Which of 10 crystals that contain cadmium has a maximum atomic spin moment of 3.15 μB, within 0.10 μB? To find out, the maximum atomic spin moment is calculated with PBEsol in Quantum ESPRESSO 7.5, one candidate at a time.

The table below gathers the mean nearest-neighbour distance of each candidate, taken from earlier calculations.

```
candidate          mean nearest-neighbour distance (Å)
MnCdSeS (R3m)                                   2.6368
CaCd9Co2 (P6/mmm)                               2.7726
Mn2ZnCdTe4 (Cm)                                 2.6819
MnCdTe2 (P-3m1)                                 2.8934
Mg2Cd3Co3O8 (Pm)                                1.9847
Cd5CuO6 (P31m)                                  2.0818
MnCdS2 (P3m1)                                   2.4182
CdNi2O4 (spinel)                                1.9768
CrCdFeCo (F-43m)                                2.6063
ZnCdNi4O8 (F-43m)                               1.9535
```

In earlier calculations on crystals that contain cadmium, a larger mean nearest-neighbour distance has mostly been accompanied by a larger maximum atomic spin moment, which gives the search a sensible direction. The calculation begins with MnCdSeS and returns 4.21 μB. Being too high, the result points towards a smaller mean nearest-neighbour distance, so MnCdS2 is tried next. Its mean nearest-neighbour distance is 2.4182 Å, and it yields 4.09 μB. Since the value is above the target, the search moves to a crystal with a smaller mean nearest-neighbour distance, namely Cd5CuO6 (2.0818 Å), which gives 0.57 μB. The search closes here with nothing found. The results so far, read together with the rule that guided each choice, place the wanted mean nearest-neighbour distance between 2.0818 Å and 2.4182 Å. No candidate left to try lies in that range, and the closest any result came was MnCdS2's 4.09 μB.